For LiNbF6 (R-3), the biaxial strain in the (0001) plane is to be found at which the density equals 2.92 g/cm³ within 0.01 g/cm³. To this end, a series of calculations is performed in UPET with PET-OMat-S. Runs were possible at -3, -2, -1 and 0 % only, and the discussion below is confined to these settings.

The first calculation, at 0 %, gives 2.82 g/cm³. At -1 %, the calculation gives 2.87 g/cm³. This setting was selected because the preceding value was too low and because stretching a crystal usually lowers its density. Linear estimation from the two latest runs suggests a setting of about -2.0 %. The nearest available choice, -2 %, is calculated next and yields 2.92 g/cm³. The deviation from the target is within the tolerance. The search is accordingly complete after three runs.